The share of I replaced by Br is varied until the Poisson's ratio of KI (rock salt) lies within 0.0005 of 0.2811. The Poisson's ratio is obtained with PBEsol in VASP 6.6.1. Only the settings 0, 25, 50, 75 and 100 % are available for calculation.

A first calculation at 75 % gives 0.2783.

This value is too low. One run does not show which way to move, so a second run is made at 50 %. It gives 0.2809.

The target is met within the tolerance. The search ends with this run.